## Volume per atom of Ga2In3AsP4 (R3m) as a function of pressure

The goal is the pressure at which Ga2In3AsP4 (R3m) has a volume per atom of 23.7 Å³, to within 0.1 Å³. Runs use MACE-MPA-0 in MACE. The calculations can be run at 0, 2, 4 and 8 GPa and at no other settings.

The first run, at 0 GPa, gives 25.0 Å³.

The current result is too high, and pressure lowers the volume per atom. The search therefore moves to 4 GPa and obtains 23.7 Å³. That is close enough to the target of 23.7 Å³, and no further runs are needed.